At which strain along [11-20] under uniaxial stress does the transverse strain of NbB2 (P6/mmm) come to -0.444 %, within 0.050 %? Calculations with PBEsol, run in VASP, are used to answer this. No settings other than -2, -1, +1 and +2 % are available for runs.

A first run at +1 % gives -0.222 %.

So far the result is too high. It is known that a crystal that is stretched in one direction usually shrinks across it. The next setting was therefore +2 %, which gave -0.438 %.

At +2 %, -0.438 % is obtained, which meets the target of -0.444 %. This took two runs in all.